**Searching among crystals of space group P2/m for a target formation energy**

The question in this section is which of 12 crystals of space group P2/m has a formation energy of -3.3629 eV/atom, to within 0.1000 eV/atom. The formation energy was calculated one candidate at a time with PBEsol in Quantum ESPRESSO 7.5. The mean nearest-neighbour distance of each candidate is already known from earlier calculations and is listed in the table below.

| candidate | mean nearest-neighbour distance (Å) |
|---|---|
| MgAlSe2I | 2.59 |
| Y4Sc3InN8 | 2.31 |
| Ag3AuSn4 | 2.80 |
| Ta2W2CN | 2.12 |
| La4N3F3 | 2.43 |
| CoCuAg2 | 2.66 |
| Ti3Ta2Ru5 | 2.65 |
| WMo3 | 2.71 |
| Zr6HfRuN8 | 2.22 |
| LaScO3 | 2.18 |
| Hf3SiO8 | 1.95 |
| Y6ScGaN8 | 2.34 |

Among crystals of space group P2/m, previous results show that the formation energy is mostly higher where the mean nearest-neighbour distance is larger, so the choice was guided by the mean nearest-neighbour distance. The calculation for CoCuAg2, the first candidate, gives 0.3471 eV/atom. Since the result is too high, I moved to Hf3SiO8, whose mean nearest-neighbour distance is smaller at 1.95 Å, and this gives -3.3014 eV/atom. This lies close enough to the target of -3.3629 eV/atom, so the search ended with this crystal after two runs.